The goal is a band gap of 1.283 eV, with a tolerance of 0.040 eV. We go through 9 crystals that contain magnesium one at a time and calculate the band gap with r2SCAN in GPAW 26.7.0. A relaxation with rev-vdW-DF2 precedes these calculations and supplies the crystal structures. The following table gives the mean atomic mass of the candidates, known before the search.

\begin{tabular}{lrr}
\hline
candidate & structure & mean atomic mass (u) \\
\hline
MgGeO2 & P4mm & 32.2 \\
MgSiF6 & P4/mmm & 20.8 \\
Mg2CdSnO4 & Pm & 43.0 \\
MgGeSn2O4 & Cm & 49.8 \\
MgGe3O4 & Amm2 & 38.3 \\
MgGeO2 & Cm & 32.2 \\
MgSn3O4 & Amm2 & 55.6 \\
MgTl2C2 & P-3m1 & 91.4 \\
MgGeO2 & P4/nmm & 32.2 \\
\hline
\end{tabular}

Earlier results for crystals that contain magnesium show that those with a higher mean atomic mass mostly have a smaller band gap. This guides the choice of the next candidate.

For the first candidate, MgGe3O4, the calculation yields a band gap of 1.560 eV.

To bring the result down toward the target, we choose a higher mean atomic mass: MgGeSn2O4 with 49.8 u, giving 1.254 eV.

That identifies the crystal in question, which ends the search after two runs.